**Screening crystals of two elements for a given elastic constant C44**

Which of 11 crystals of two elements has an elastic constant C44 of 32.55 GPa, within 3.00 GPa? Candidates are calculated one at a time with PBEsol in SIESTA 5.4.2.

The table below lists the mean nearest-neighbour distance of each candidate, taken from earlier calculations.

```
candidate	mean nearest-neighbour distance (Å)
CoGe (P2_13)	2.3702
Li3Pb (Fm-3m)	2.8760
NaGe2 (CdI2 type)	2.7005
PtBi2 (Pa-3)	2.7967
InP (R-3m)	2.4016
WAs (I4_1md)	2.5575
BaS (rock salt)	3.1775
Sn4Pb (I-4m2)	2.8682
GaP (R-3m)	2.3034
AlSb (wurtzite)	2.6764
MnRh (CsCl type)	2.5925
```

For crystals of two elements, earlier results indicate that the elastic constant C44 is mostly lower when the mean nearest-neighbour distance is larger. This rule guided the next choice.

The search begins with NaGe2, which gives 10.27 GPa.

The result is too low, so a crystal with a smaller mean nearest-neighbour distance is chosen next: MnRh, with 2.5925 Å. It gives 127.09 GPa.

From the last two results, a linear estimate gives roughly 2.6799 Å for the mean nearest-neighbour distance. The candidate left that comes nearest is AlSb (2.6764 Å). It gives 23.05 GPa.

Based on the results and the rule used to guide the search, the crystal sought should have a mean nearest-neighbour distance between 2.5925 Å and 2.6764 Å. None of the remaining candidates falls within these limits, so the search was stopped. The nearest value came from AlSb (23.05 GPa).